For GeO (P4/nmm), the ionisation energy should reach 5.55 eV, give or take 0.04 eV. The setting varied is the number of layers, and each run uses LDA in PySCF. The structures used here come from an earlier relaxation with r2SCAN+rVV10. Runs are available only at the following settings: 1, 2, 3 and 5 layers.

The first calculation is done at 3 layers and comes out at 4.86 eV. Too low so far. To find out which way to move, a second run is done at 1 layer, with a result of 5.57 eV. The result lies within the tolerance, and the search is finished.